### Adjusting biaxial strain in the (001) plane to reach a target in-plane stress in ZrHfO4 (Pc)

The aim is to find the biaxial strain in the (001) plane that brings the in-plane stress of ZrHfO4 (Pc) to −7.3 GPa, within a tolerance of 0.7 GPa. The calculations are carried out with r2SCAN in VASP 6.6.1. Only the settings -1.6, -0.8, +0.8 and +1.6 % were available for the calculations.

The first run, at +1.6 %, gave 7.3 GPa.

Since the value so far is too high and more stretching needs more tensile stress, the search continued with +0.8 %. This run gave 3.6 GPa.

The last two results, joined by a straight line, indicate roughly −1.56 %. At −1.6 %, the closest setting, the result was −7.1 GPa.

The result agrees with the target of −7.3 GPa within the tolerance, so no further runs are needed. The search took three runs.